Which of 14 crystals of space group C2/m that contain germanium has a density of states near the Fermi level of 0.56 states/eV per atom within 0.02 states/eV per atom? Candidates are calculated one after the other with PBEsol in the unnamed code. Values of volume per atom for each candidate, from earlier calculations, are listed below.

<table>
<tr><th>candidate</th><th>volume per atom (Å³)</th></tr>
<tr><td>Ni5Si3Ge2</td><td>12.451</td></tr>
<tr><td>TiWGe</td><td>15.929</td></tr>
<tr><td>SiGeSn</td><td>25.268</td></tr>
<tr><td>SiGePb</td><td>26.838</td></tr>
<tr><td>CoGe</td><td>12.828</td></tr>
<tr><td>Co5Si3Ge2</td><td>11.078</td></tr>
<tr><td>BaSrRh4Ge4</td><td>19.395</td></tr>
<tr><td>V2GeC</td><td>11.793</td></tr>
<tr><td>Ge3C</td><td>16.515</td></tr>
<tr><td>Ge3Sn</td><td>25.691</td></tr>
<tr><td>IrGe</td><td>15.856</td></tr>
<tr><td>Pt5Si3Ge2</td><td>16.066</td></tr>
<tr><td>Pt4SiGe</td><td>15.854</td></tr>
<tr><td>GeSn</td><td>22.562</td></tr>
</table>

The selection uses a trend from earlier results for crystals of space group C2/m that contain germanium: where the volume per atom is larger, the density of states near the Fermi level is mostly lower.

First run: IrGe, with a density of states near the Fermi level of 0.35 states/eV per atom. The result falls short of the target. The next candidate has a smaller volume per atom: Co5Si3Ge2 (11.078 Å³), which gives 0.56 states/eV per atom. With this result the target of 0.56 states/eV per atom is met. This is the crystal sought.